Target: a density of 9.11 g/cm³ ± 0.03 g/cm³ for TaSe2 (CdI2 type). Setting varied: biaxial strain in the (0001) plane. Method: PBE+D3(BJ) in VASP 6.6.1. Runs are available only at -4.5, -3, -1.5 and 0 %.

At 0 %, the starting point, the result is 8.94 g/cm³. Because stretching a crystal usually lowers its density, a value that is too low calls for a move toward −3 %. That run gives 9.33 g/cm³.

A linear estimate from the last two runs puts the target near −1.3 %. The closest setting available is −1.5 %, and it yields 9.13 g/cm³. This is within the tolerance, and the search ends.